### A search of crystals of space group C2/m for a specified formation energy

Using PBE in GPAW 26.7.0, the formation energy is calculated for one candidate after another, in order to find which of 12 crystals of space group C2/m reaches −2.907 eV/atom within 0.090 eV/atom.

Already known for all candidates is the mean atomic mass, listed in the table below.

| candidate | mean atomic mass (u) |
|---|---|
| Sr2TiSnO6 | 44 |
| Co3RuSi8 | 42 |
| Al6CuRu2 | 48 |
| TiTa2Nb2N5 | 67 |
| Cs4LiAgBi2 | 133 |
| CsRbLi4Cl6 | 38 |
| MgTiO3 | 24 |
| YSc5N6 | 33 |
| BiS2 | 91 |
| Ti5SnN6 | 37 |
| W3MoSi8 | 73 |
| Pt2RuTe6 | 140 |

Since earlier results for crystals of space group C2/m show that a higher mean atomic mass mostly accompanies a higher formation energy, this relation serves as a guide in choosing among the candidates. The first candidate is Co3RuSi8, whose formation energy comes out as −0.391 eV/atom. The result lies above the target. The next choice is therefore YSc5N6, whose mean atomic mass of 33 u is lower. Its result is −1.848 eV/atom. The last two results, joined by a straight line, point to a mean atomic mass of about 26 u. The nearest candidate left is MgTiO3 (24 u), which gives −2.862 eV/atom. MgTiO3 meets the target with −2.862 eV/atom, after three runs in total.